Finding a crystal with a set ionisation energy among films with (110) faces

Which of these 16 films with (110) faces has an ionisation energy of 5.594 eV, to within 0.200 eV? We work through them one at a time with PBEsol in GPAW. The following table collects the mean nearest-neighbour distance of the candidates from earlier calculations.

| candidate | crystal structure | film | mean nearest-neighbour distance (Å) |
|---|---|---|---|
| ScP(110) | rock salt | 3.7 Å | 2.486 |
| GaCuS2(110) | I-42d | 5.6 Å | 2.239 |
| CuI(110) | zinc blende | 10.6 Å | 2.541 |
| Na3Li2I5(110) | – | 11 Å, Li at the surface | 2.990 |
| Rb2Na3I5(110) | – | 11 Å, Rb at the surface | 3.201 |
| Pb2TeS(110) | P4/mmm | 6.3 Å | 2.829 |
| SiGeO4(110) | C222_1 | 15.0 Å | 1.658 |
| Cd3SeS2(110) | Cmc2_1 | 12.6 Å | 2.504 |
| Ga2GeS(110) | I-42d | 11.9 Å | 2.414 |
| NaNO2(110) | Imm2 | 8.9 Å | 1.550 |
| CuBS2(110) | I-42d | 3.5 Å | 1.917 |
| TiO2(110) | rutile | 6.5 Å | 1.850 |
| ZnO(110) | zinc blende | 6.4 Å | 1.899 |
| ZnF2(110) | rutile | 13.3 Å | 1.991 |
| CsI(110) | CsCl type | 9.6 Å | 3.875 |
| InN(110) | zinc blende | 5.3 Å | 2.085 |

A useful guide for films with (110) faces: in earlier results, a larger mean nearest-neighbour distance mostly came with a lower ionisation energy. We choose candidates with this in mind.

The first candidate is CsI(110). Its ionisation energy comes out as 4.922 eV. That is too low, so next we take a crystal with a smaller mean nearest-neighbour distance: Rb2Na3I5(110), whose mean nearest-neighbour distance is 3.201 Å. It gives 4.423 eV. With Rb2Na3I5(110) we went further from the target instead of closer. The mean nearest-neighbour distance clearly does not decide everything, but we continue. Since we fell short, we look for a smaller mean nearest-neighbour distance. CuI(110), at 2.541 Å, gives 4.669 eV. To bring the value up we choose a smaller mean nearest-neighbour distance: ZnF2(110) has 1.991 Å and gives 8.190 eV. A straight line through the last two results puts the target at a mean nearest-neighbour distance of about 2.397 Å. Of the candidates left, Ga2GeS(110) comes nearest (2.414 Å), and it gives 4.901 eV. Drawing a straight line through the last two points, we expect the target near a mean nearest-neighbour distance of 2.325 Å. So we take GaCuS2(110) (2.239 Å) and get 5.522 eV. The result lies within the tolerance, so this crystal is the one we wanted.